## A target minimum direct gap among crystals that contain gallium

The aim is to find, among 11 crystals that contain gallium, a crystal whose minimum direct gap comes to 0.27 eV within 0.06 eV. The minimum direct gap of one candidate at a time is calculated with rev-vdW-DF2 in Quantum ESPRESSO. The following table lists the candidates together with their volume per atom, which earlier calculations had already provided.

| candidate | structure | volume per atom (Å³) |
|---|---|---|
| Ga2TeSe | R3m | 27.8 |
| Mg2Ga2Te2S3 | P-3m1 | 24.1 |
| Ga2In2SeS3 | Cm | 25.1 |
| GaInS2 | Cm | 22.2 |
| GaB3As2N2 | Pmm2 | 14.0 |
| GaN | Fmm2 | 13.6 |
| GaBN2 | P-62m | 11.5 |
| GaS | R3m | 21.7 |
| GaGe2BiS5 | P3m1 | 21.2 |
| Ga3In5Se8 | P3m1 | 28.0 |
| GaSe | P6_3/mmc | 25.0 |

Earlier results for crystals that contain gallium show that those with a larger volume per atom mostly have a smaller minimum direct gap, and this guided the choice of candidates. For GaS, the first crystal tried, the result is 1.41 eV. To bring the value down, the search turns to Ga3In5Se8, which has a larger volume per atom of 28.0 Å³. Its result is 0.15 eV. From a straight line through the previous two points, the target should correspond to a volume per atom of about 27.4 Å³. The candidate nearest to this is Ga2TeSe, with 27.8 Å³, which gives 0.28 eV. This crystal is the one that was looked for, and the search stopped here.